The aim is to find, among 12 films that contain gallium, one with a surface energy of 0.33 J/m², to within 0.06 J/m². Candidates are calculated one after another with SevenNet-l3i5, using SevenNet 0.13.0. For each candidate, the mean nearest-neighbour distance is already available from earlier work. The table lists them.

| candidate | crystal structure | film | mean nearest-neighbour distance (Å) |
|---|---|---|---|
| GaInSb2(11-20) | R3m | 4.5 Å | 2.7025 |
| NbGaO4(010) | P2/c | 11.1 Å | 1.9127 |
| GaAlN2(11-20) | P3m1 | 6.3 Å | 1.8575 |
| Al4GaCo5(110) | P4/mmm | 4.0 Å | 2.4357 |
| Ga3AsPN(11-20) | P3m1 | 3.7 Å | 2.1098 |
| Al2Ga3As4P(11-20) | R3m | 6.0 Å | 2.4286 |
| AlGaAg2O4(11-20) | P-3m1 | 7.4 Å | 1.9429 |
| Ga2In2SbAs3(010) | Cm | 10.6 Å | 2.5626 |
| Ga2In3As5(100) | Imm2 | 8.4 Å | 2.5467 |
| Ga2InAs3(010) | Imm2 | 6.2 Å | 2.4958 |
| AlGa2As3(010) | Imm2 | 18.1 Å | 2.4719 |
| Ga4As3P(11-20) | R3m | 6.0 Å | 2.4216 |

In previous results for films that contain gallium, the surface energy is mostly lower when the mean nearest-neighbour distance is larger. That trend guides which candidate to try. For GaAlN2(11-20), the first candidate, the result is 1.90 J/m². Above the target. Next is GaInSb2(11-20), with a mean nearest-neighbour distance of 2.7025 Å, which is larger. The calculation gives 0.30 J/m². This crystal is the one that was looked for, so the search stops here.